## Search over biaxial strain in the (001) plane for a chosen maximum atomic spin moment in FeHO2 (Pnma)

The question is which biaxial strain in the (001) plane gives FeHO2 (Pnma) a maximum atomic spin moment of 3.645 μB, within 0.020 μB. It is answered by calculations with PBE, carried out in VASP 6.6.1. Calculations are available only at the following settings: -0.75, 0, +0.75 and +1.5 %.

The search begins at 0 %, which gives 3.566 μB. That falls short of the target, but one point alone does not indicate which way to go. A second run at +1.5 % gives 3.829 μB. A linear estimate from the last two runs puts the target at about +0.45 %. The closest setting available is +0.75 %, and it gives 3.643 μB. That is close enough to 3.645 μB, and no further runs are made. In total three runs were needed.